**Selecting among crystals that contain nickel by transverse speed of sound**

Which of 13 crystals that contain nickel has a transverse speed of sound of 1.9 km/s, within 0.1 km/s? Calculations in UPET with PET-OMat-S answer this, one candidate after another. Earlier calculations give the volume per atom of each candidate. The table lists them.

```
candidate    structure  volume per atom (Å³)
FeNiSi4           R-3m                 13.06
Fe3Ni2            Fmmm                 11.31
InNi4Ge3         Im-3m                 13.77
Ni2RuGe6         P-3m1                 16.23
Ta8Ni3Pt          I4/m                 16.18
CoNiRuSi6         I4mm                 13.79
Al3NiPtRu         C2/m                 13.43
In4Ni5Sn            Cm                 16.99
MnFe2CoNi8        Pmm2                 11.09
CoNi4PdSi12       Cmmm                 13.64
Ni2Mo         P6_3/mmc                 12.17
Zn3GaNi3As        Amm2                 13.24
CrNi10W             Cm                 11.24
```

For crystals that contain nickel, earlier results link volume per atom and transverse speed of sound. When the volume per atom is larger, the transverse speed of sound is mostly lower. This guides the search.

The search begins with Al3NiPtRu, which gives 2.8 km/s.

The value is too high. We therefore choose a crystal with a larger volume per atom. That crystal is Ta8Ni3Pt, with 16.18 Å³. It gives 2.2 km/s.

This result is too high. A crystal with a larger volume per atom is tried next. That is In4Ni5Sn, with a volume per atom of 16.99 Å³. It gives 1.7 km/s.

A straight line through the last two results puts the target at a volume per atom of about 16.67 Å³. Among the remaining candidates, Ni2RuGe6 comes nearest, at 16.23 Å³. It gives 1.9 km/s.

The result lies within the tolerance. So this is the crystal sought.